Question: at which strain along [010] under uniaxial stress does the density of Bi2TeO6 (Cmce) reach 8.41 g/cm³, within 0.01 g/cm³? I answer it with MACE-MPA-0 calculations in MACE. The settings available to me are -1, 0, +1 and +2 %, and no others.

At 0 % the first run gives 8.36 g/cm³. The last result is too low, and stretching a crystal usually lowers its density. I therefore chose −1 % as the next setting. Result: 8.41 g/cm³. That is within the tolerance. At −1 % the value is 8.41 g/cm³, reached after two runs.